## Finding the pressure that gives NbN (WC type) a chosen mean nearest-neighbour distance

The aim is to find the pressure for which NbN (WC type) has a mean nearest-neighbour distance of 2.2201 Å, with a tolerance of 0.0010 Å. Each run is a calculation with r2SCAN in VASP. Calculations are available only at the following settings: 0, 2.5, 5 and 10 GPa.

Starting at 10 GPa, we obtain 2.2098 Å. Given that the value is too low and that pressure usually brings the atoms closer together, the appropriate next setting is 2.5 GPa. It yields 2.2251 Å. The last two runs, joined by a straight line, point to about 5.0 GPa. The nearest available setting is 5 GPa. It gives 2.2198 Å. This meets the target within the tolerance. In total the search took three runs.

All runs mentioned above appear in the table below, listed in the order in which they were made.

| pressure (GPa) | mean nearest-neighbour distance (Å) |
|---|---|
| 10 | 2.2098 |
| 2.5 | 2.2251 |
| 5 | 2.2198 |